Using the unnamed code with r2SCAN, I searched for the isotropic strain at which the band gap of CdSe (wurtzite) comes to 1.27 eV, within 0.02 eV. The settings we could run are -2.38, 0, +3.74 and +3.81 %. Nothing in between was computed.

At 0 % the result is 1.10 eV. The value is below the target, but one run says nothing about the slope. A second run at +3.74 % gives 0.84 eV. A straight line through the last two runs reaches the target at about -2.445 %. The nearest available setting is -2.38 %, which gives 1.27 eV. That meets the target of 1.27 eV within the tolerance. The search is finished.

All runs described above are collected in the table below, in run order.

| strain (%) | band gap (eV) |
|---|---|
| 0 | 1.10 |
| 3.74 | 0.84 |
| -2.38 | 1.27 |